For Y3In5N8 (Cmm2), the question is which biaxial strain in the (001) plane gives an in-plane stress of 4.482 GPa within 0.800 GPa. Each run is a PET-OMAD-S calculation in UPET. The answer is limited to the computed settings, which are -2.4, -1.2, +1.2 and +2.4 %.

A first calculation at +2.4 % yields 7.658 GPa. The value so far is too high. Since more stretching needs more tensile stress, the next run uses +1.2 %, which gives 3.972 GPa.

This value is close enough to 4.482 GPa, so no further runs are needed. Total: two runs. Exactly 4.482 GPa would lie at about +1.37 %, interpolated between the runs.